Which of 10 films that contain aluminium has an ionisation energy of 3.9 eV, within 0.1 eV, is examined here with PBEsol in GPAW, the ionisation energy being calculated for one candidate at a time. Values of the band gap are available from earlier calculations for all candidates and are collected in the table below.

\begin{tabular}{lrrr}
\hline
candidate & crystal structure & film & band gap (eV) \\
\hline
Al2GaAs3(100) & Imm2 & 8.0 Å & 1.02 \\
AlInS3(11-20) & R3c & 6.3 Å & 1.24 \\
AlIn4SbP4(100) & I-4 & 18.7 Å & 1.01 \\
AlInTl2Se4(100) & I-42m & 8.0 Å & 0.96 \\
InAlN2(110) & P4/mmm & 4.4 Å & 0.22 \\
AlBAsN(11-20) & R3m & 9.8 Å & 0.64 \\
GaAlSb2(100) & P-4m2 & 10.9 Å & 0.47 \\
Al5AsP4(100) & Imm2 & 7.8 Å & 1.28 \\
AlGa2P3(11-20) & P3m1 & 7.7 Å & 1.23 \\
Al5InAs6(010) & Cm & 12.2 Å & 0.92 \\
\hline
\end{tabular}

For films that contain aluminium, it is known from earlier results that the ionisation energy is mostly higher where the band gap is larger. This relation served as a guide in the search.

The first crystal examined is Al5InAs6(010), and its ionisation energy is 5.3 eV. The value is too high, and InAlN2(110), having a smaller band gap of 0.22 eV, is therefore examined. It gives 3.9 eV. This crystal is therefore the one that was sought, and the search was concluded after two runs.